There are 13 crystals of space group Imm2 to choose from, and the goal is a formation energy of -0.58 eV/atom within 0.10 eV/atom. Candidates are calculated in turn with r2SCAN in VASP. The table lists the volume per atom for each candidate, as obtained in earlier calculations.

```
candidate   volume per atom (Å³)
ZrHfSi2O8                  10.22
LaAl2BiO6                  10.96
SnPb2SeS2                  26.73
CdHg4Te5                   35.53
Cd5TeSeS3                  27.91
In2GeTe2S2                 26.22
TiNbVN3                     9.69
SiGeSn2O8                  10.36
HfWSi2O8                    9.77
GeSnPb                     33.02
Al3Ga2AsN4                 12.74
Cd4HgSe5                   29.06
GaIn2P3                    23.78
```

For crystals of space group Imm2, earlier results link a larger volume per atom to a higher formation energy in most cases. This is used to pick the next candidate.

First up is LaAl2BiO6. Its formation energy comes out at -2.99 eV/atom.

The result is below the target, so I moved to a crystal with a larger volume per atom, namely GeSnPb at 33.02 Å³. It gives 0.15 eV/atom.

Drawing a straight line through the last two results gives a volume per atom of roughly 27.89 Å³. The closest remaining match is Cd5TeSeS3 at 27.91 Å³, with a result of -0.72 eV/atom.

The straight line through the two most recent results crosses the target at a volume per atom of about 28.73 Å³. Cd4HgSe5, at 29.06 Å³, is the closest candidate left and gives -0.65 eV/atom.

With this result inside the tolerance, the search is complete after four runs.